## Picking out one of the films that contain sulfur by its ionisation energy

Out of 11 films that contain sulfur, which one has an ionisation energy of 5.963 eV, within 0.060 eV? We calculate ionisation energy one candidate at a time with rev-vdW-DF2 in CP2K. The structures themselves were relaxed beforehand with PBE.

Let's start from what we have: the band gap of every candidate, known from earlier calculations.

| candidate | crystal structure | film | band gap (eV) |
|---|---|---|---|
| Cd3TeS2(11-20) | P-3m1 | 8.0 Å | 0.292 |
| TlBiSeS(100) | C2/m | 15.1 Å | 0.797 |
| TaAgS3(110) | Cmcm | 6.6 Å | 0.408 |
| Ge3TeSeS(010) | Cm | 6.0 Å | 0.642 |
| ReMoTe2S2(110) | Imm2 | 10.2 Å | 0.196 |
| ZrHfSO3(010) | – | 10 Å, S at the surface | 2.350 |
| AgGaS2(110) | I-42d | 6.1 Å | 1.822 |
| Zn3Cd2S5(11-20) | R3m | 4.0 Å | 2.385 |
| ScInS3(10-10) | P6_3/mmc | 10.8 Å | 0.865 |
| Na3AsS4(001) | P-42_1c | 10.8 Å | 1.713 |
| ZnHgS2(11-20) | P3m1 | 4.0 Å | 2.111 |

So to pick the next candidate, we lean on what earlier results show for films that contain sulfur: those with a larger band gap mostly have a higher ionisation energy.

1. We begin with TaAgS3(110) and get an ionisation energy of 5.539 eV.
2. Since the result is below the target, we pick ScInS3(10-10) with its larger band gap of 0.865 eV. That gives 5.948 eV.

That matches the target of 5.963 eV within the tolerance, so this crystal is the one we wanted.